This section seeks the pressure at which W2MoS6O3 (Cmmm) attains a lattice parameter a of 9.1260 Å, to within 0.0080 Å, using PBE as implemented in SIESTA. Calculations are available only at 0, 1, 2 and 3 GPa, so the answer can be given only in terms of these settings.

The first run, at 0 GPa, gives 9.1848 Å.

It is established that pressure usually shortens the lattice parameters. As the value found up to this point is too high, the search continued at 2 GPa, where the calculation gave 9.1077 Å.

Because the results at 0 GPa and 2 GPa lie on either side of the target, 1 GPa, a setting between the two, is chosen next, and it gives 9.1457 Å.

At this point the search stops without success. The results for 1 GPa and 2 GPa enclose the target of 9.1260 Å, yet these neighbouring settings both miss the tolerance. Of the two, 2 GPa comes closest with 9.1077 Å, and a linear estimate between them puts the target at approximately 1.5 GPa.